The task is to find, among 14 crystals that contain gallium, one with a Debye temperature within 10 K of 195 K. Each candidate requires a separate SevenNet-0 calculation in SevenNet. Known volume per atom of the candidates (earlier calculations):

```
candidate             volume per atom (Å³)
Ga7As2P5 (R3m)                       21.58
GaBiO3 (P6_3/mmc)                    13.85
AlGaIn3P5 (C222_1)                   23.98
Ga2Ni2Sn (P4/mbm)                    15.00
Zn3Ga2GeO8 (Cm)                      11.15
Nb6GaPb (Pm-3)                       18.46
GaInAsP (I2_12_12_1)                 24.77
Sc2GaInO6 (P-6m2)                    12.39
Ga3InAs2P2 (Fmm2)                    23.39
GaHO2 (Pnma)                          8.51
YGa4N5 (R-3m)                        10.82
GaIn6As7 (R3m)                       28.81
AlGa7SbP7 (Cm)                       21.72
Al2Ga2Sb3P (Pm)                      27.47
```

Among crystals that contain gallium, a larger volume per atom has in earlier results mostly gone with a lower Debye temperature. The choice of candidates follows this rule.

The first candidate is Zn3Ga2GeO8, with a Debye temperature of 435 K. Since the value lies above the target, AlGaIn3P5 is chosen for its larger volume per atom of 23.98 Å³. It yields 304 K. The result exceeds the target. The next candidate has a larger volume per atom: GaIn6As7 (28.81 Å³), giving 199 K. This crystal is the one sought, and the search ends after three runs.